Screening crystals that contain tungsten for a target density

Which of 12 crystals that contain tungsten has a density of 7.5 g/cm³, within 0.5 g/cm³? The density is calculated with PBEsol in VASP for one candidate at a time.

For each candidate the mean atomic mass is known in advance:

| candidate | structure | mean atomic mass (u) |
|---|---|---|
| ZrWO4 | P4/mmm | 56.5 |
| NiPtW | Imm2 | 145.9 |
| YbHfWO6 | P4mm | 70.2 |
| Ti3WC4 | Pm-3m | 46.9 |
| ZnCdW2Se8 | P2 | 98.1 |
| WB | I4_1/amd | 97.3 |
| W2C | CdI2 type | 126.6 |
| Ta2W | I4/mmm | 181.9 |
| Sr2MgWS6 | I4/m | 57.6 |
| WSb2Se6 | Aea2 | 100.1 |
| HfW | CsCl type | 181.2 |
| Ta3VW2C6 | P-6 | 86.1 |

Among crystals that contain tungsten, a higher mean atomic mass mostly goes with a higher density, according to earlier results. The search uses this. First candidate: WB. Its density is 15.7 g/cm³. Above target. Ti3WC4, whose mean atomic mass is lower at 46.9 u, gives 7.9 g/cm³. This crystal is the one sought. Search complete.